**Screening of crystals of space group F-43m for a target value of band gap**

The aim is to identify which of 10 crystals of space group F-43m has a band gap of 2.974 eV, within 0.100 eV. The band gap is calculated for one candidate at a time with HSE06 in the unnamed plane-wave code. The following values of formation energy were taken from earlier calculations on the candidates.

| candidate | formation energy (eV/atom) |
|---|---|
| Fe2IrSn | −0.1545 |
| HfMnIrGe | −0.2833 |
| TiNbMo2 | −0.0237 |
| GaFe2Pt | −0.4067 |
| ZrTaV4 | 0.0092 |
| BaSrZrPdO6 | −2.4230 |
| BaCaInRuO6 | −1.9243 |
| BaCaGaRuO6 | −2.0204 |
| Ga7InSb8 | −0.2404 |
| BaCaAlRuO6 | −2.3285 |

The choice of candidates is guided by earlier results for crystals of space group F-43m, in which a higher formation energy mostly goes with a smaller band gap.

The search begins with Ga7InSb8, giving 0.559 eV. As the last result is too low, BaCaAlRuO6, with a lower formation energy (−2.3285 eV/atom), was calculated next and gave 1.828 eV. Being below the target, the result points to a lower formation energy. For BaSrZrPdO6 (formation energy −2.4230 eV/atom), the calculation gave 3.043 eV. The result lies within the tolerance, and the crystal is taken as the one that was looked for.